How the pressure changes the lattice parameter a of Cu5Au5Sn2 (P2)

We want the lattice parameter a of Cu5Au5Sn2 (P2) to equal 5.407 Å, within 0.006 Å. The setting we vary is the pressure. Each run is a SevenNet-l3i5 calculation in SevenNet. Only the following settings can be chosen for a run: 0, 2.5, 5, 7.5 and 10 GPa.

We begin at 0 GPa. The first run gives 5.506 Å. The current value is too high. Here the physics helps, since pressure usually shortens the lattice parameters. The next setting is therefore 5 GPa. It gives 5.436 Å.

Draw a straight line through the last two runs. It reaches the target at about 7.1 GPa. The nearest available setting is 7.5 GPa, which gives 5.406 Å. We have hit the target within the tolerance. The search is over.